### Tuning the Fermi velocity of Ga2Pt (antifluorite) by biaxial strain in the (001) plane

For Ga2Pt (antifluorite), the Fermi velocity should reach 9.818 ×10⁵ m/s, give or take 0.010 ×10⁵ m/s. The setting varied is the biaxial strain in the (001) plane, and each run uses PBE in GPAW 26.7.0. Runs are available only at the following settings: -0.8, 0, +0.8 and +1.6 %.

The first run, at 0 %, gives 9.912 ×10⁵ m/s.

That is too high. One run does not show which way to go, so a second run follows at +1.6 %. It gives 9.662 ×10⁵ m/s.

The last two runs, joined by a straight line, give an estimate of about +0.60 %. The next run therefore goes to +0.8 %, the nearest available setting, giving 9.812 ×10⁵ m/s.

The result lies within the tolerance, and the search is finished.